**Searching crystals of space group I-4 for a wanted band gap**

The task is to pick, from 13 crystals of space group I-4, one with a band gap of 4.6 eV, allowing 0.2 eV either way. The band gap of each candidate is calculated with HSE06@PBE in GPAW, one at a time. Keep in mind that a different method, PBEsol, was used to relax the crystal structures before these calculations were done. Here are the candidates with their mean atomic mass, which is known in advance.

| candidate | mean atomic mass (u) |
|---|---|
| K2BaGeO4 | 44.0 |
| MgCd4O5 | 55.4 |
| HfSnTe4 | 134.6 |
| ZrSnSe4 | 87.6 |
| NaLiAsPN4 | 24.0 |
| GaNO4 | 24.6 |
| AlGaHgS4 | 60.8 |
| AlInAg2Te4 | 108.5 |
| KLi3H8N4 | 7.8 |
| GeSnSe4 | 84.5 |
| Ga4SbAsP2 | 67.2 |
| Ga5Sb4P | 86.7 |
| Li2LuYF8 | 35.8 |

Earlier results for crystals of space group I-4 show that those with a higher mean atomic mass mostly have a smaller band gap. We used this to guide our choice of candidates. First we calculate Ga5Sb4P, which gives 1.0 eV. Since we are below the target, we look for a lower mean atomic mass. For Li2LuYF8 it is 35.8 u, and the result is 10.3 eV. The last two results define a straight line, which meets the target at a mean atomic mass of about 67.0 u. Of the remaining candidates, Ga4SbAsP2 with 67.2 u is nearest to this, and it gives 1.4 eV. A straight line through the last two results puts the target at a mean atomic mass of about 55.9 u. Of the candidates left, MgCd4O5 comes nearest, with 55.4 u, and it gives 1.6 eV. That is too low. The next candidate should have a lower mean atomic mass, so we choose K2BaGeO4, with 44.0 u, and obtain 4.5 eV. So this is the crystal that was sought, and the search ends at this point.